**ZrWN2 (P4/mmm): locating the pressure that yields a chosen density**

For ZrWN2 (P4/mmm), the pressure is sought at which the density equals 11.737 g/cm³ to within 0.008 g/cm³. The density is calculated with PBEsol using VASP 6.6.1. The accessible settings are limited to 0, 1.5, 3 and 4.5 GPa, and the answer is therefore confined to these values.

At 0 GPa, the result was 11.625 g/cm³. Since the value so far is too low and pressure raises the density, the search continued with 1.5 GPa. This run gave 11.679 g/cm³.

According to a linear estimate based on the last two runs, the target lies at about 3.1 GPa. The nearest possible setting is 3 GPa, and it gave 11.732 g/cm³. The result agrees with the target of 11.737 g/cm³ within the tolerance, so no further runs are needed. The search took three runs.